Finding the pressure that gives CsLaMoO5 (P4/nmm) a target lattice parameter a

We run VASP with PBEsol at several values of the pressure until the lattice parameter a of CsLaMoO5 (P4/nmm) lies within 0.01 Å of 5.72 Å. Runs are possible only at 0, 3, 6 and 9 GPa, and the search therefore stays within this set.

Starting at 0 GPa, we find 5.85 Å. The current value is too high. Since pressure usually shortens the lattice parameters, the search moves to 3 GPa, which gives 5.80 Å. Drawing a straight line through the last two results, we expect the target at about 7.8 GPa. The run at 9 GPa, the nearest setting, yields 5.72 Å. With this result inside the tolerance around the target of 5.72 Å, the search concludes after three runs.